**Screening crystals of three elements by maximum zone-centre phonon frequency without LO shift**

The search covers 15 crystals of three elements, looking for a maximum zone-centre phonon frequency without LO shift of 1249.0 cm⁻¹ give or take 40.0 cm⁻¹. Each candidate is calculated in turn, with PBEsol in the unnamed plane-wave code.

Earlier calculations give the volume per atom of each candidate, as listed below.

| candidate | volume per atom (Å³) |
|---|---|
| Mg5SeS4 (C2/m) | 17.96 |
| TiCu2Ag (I-4m2) | 13.88 |
| Ta3WC2 (P3m1) | 13.26 |
| ZrHf3O8 (P-42m) | 10.99 |
| Ba2ZnH6 (I4/mmm) | 13.06 |
| BC2N (P222_1) | 5.82 |
| Hf3TaC4 (P4/mmm) | 11.86 |
| ZnCdO2 (Pmn2_1) | 13.66 |
| Na3ScAs2 (Cmmm) | 29.18 |
| LuPt4P2 (P4_2/mnm) | 15.79 |
| CdAgN (P6_3/mmc) | 15.21 |
| LaRu2As2 (I4/mmm) | 18.29 |
| GaBO3 (R-3c) | 8.60 |
| TiVO4 (P-42_1m) | 9.98 |
| SrNiGe3 (I4mm) | 18.58 |

Earlier results for crystals of three elements show that those with a larger volume per atom mostly have a lower maximum zone-centre phonon frequency without LO shift. This guides the choice here, though the rule is drawn from crystals of three elements only.

1. The first candidate is Ta3WC2, with a maximum zone-centre phonon frequency without LO shift of 677.0 cm⁻¹.
2. The result falls short. Choosing a smaller volume per atom leads to BC2N (5.82 Å³), which gives 1240.5 cm⁻¹.

This is the crystal in question, and the search ends.